The goal is a band gap of 3.068 eV, within 0.010 eV, for Sr2TiSnO6 (P4/mmm), and the setting we vary is the pressure. All runs use PBE in GPAW. Structure relaxation was done separately with PBEsol before the calculations shown here. Only the settings 0, 3, 6 and 9 GPa are available for runs, so the search is limited to these.

The search begins at 9 GPa, where the value is 3.152 eV. Since the extreme setting we began with gave a value that was too high, the search could only proceed in one direction. Running 6 GPa next gave 3.096 eV. That moved in the right direction without reaching the target, so we continue to 3 GPa and get 3.037 eV. No available setting gives a result within the tolerance. The target, 3.068 eV, falls between what 3 GPa and 6 GPa produce, and these two are neighbours in the range. Of them, 6 GPa comes closest at 3.096 eV. Interpolating linearly between the two results puts the target at roughly 4.6 GPa.